We look for the pressure at which InTe (rock salt) has a Fermi velocity of 10.68 ×10⁵ m/s, within 0.06 ×10⁵ m/s, using PBE calculations in Quantum ESPRESSO 7.5. Calculations are available only at the following settings: 0, 1.5, 3, 4.5 and 6 GPa.

The search begins at 1.5 GPa, with a result of 9.78 ×10⁵ m/s. The result falls short of the target. A second run at 4.5 GPa, needed to find the direction, yields 10.51 ×10⁵ m/s. Continuing in the same direction, the run at 6 GPa yields 10.81 ×10⁵ m/s. Neither 4.5 GPa nor 6 GPa gives a result within the tolerance, although the target of 10.68 ×10⁵ m/s falls between them and no setting lies in between. Of the two, 6 GPa comes closer, with 10.81 ×10⁵ m/s. A straight line through both results meets the target at roughly 5.3 GPa.

The runs described above are gathered here, with the earliest first.

```
pressure (GPa),mean Fermi velocity (×10⁵ m/s)
1.5,9.78
4.5,10.51
6,10.81
```